Using PBE in CP2K, the band gap is calculated for candidates from 14 crystals of space group P-4m2 in turn until one lies within 0.090 eV of 0.377 eV. Earlier calculations provide the formation energy of all candidates. They are collected in the table below.

| candidate | formation energy (eV/atom) |
|---|---|
| Mg2SeS | -1.28 |
| Ge3Sn | 0.05 |
| Al2BiSb | -0.06 |
| Hg2SeS | -0.19 |
| Hf2Si4GeSnO16 | -2.46 |
| Si3C | 0.22 |
| Hf2SiGeSe2 | -1.00 |
| LuTaS4 | -1.15 |
| ZrTiPd2Sn2 | -0.61 |
| Zn5CdO6 | -1.32 |
| KLiZrN2 | -0.88 |
| MnCdTe2 | -0.48 |
| Zr2HfSnO8 | -2.93 |
| Zr2HfTiO8 | -3.29 |

The candidates are crystals of space group P-4m2. For such crystals of space group P-4m2, earlier results link a higher formation energy with a smaller band gap in most cases. The choice relies on this link.

The search starts with Zr2HfTiO8, which gives 2.284 eV.

To bring the value down, LuTaS4 is calculated next, with a higher formation energy of -1.15 eV/atom. It yields 0.000 eV.

Joining the two most recent results by a straight line indicates a formation energy of about -1.50 eV/atom. Among those left, Zn5CdO6 (-1.32 eV/atom) lies nearest and gives 0.342 eV.

This is within the tolerance. The search ends after three runs with this crystal.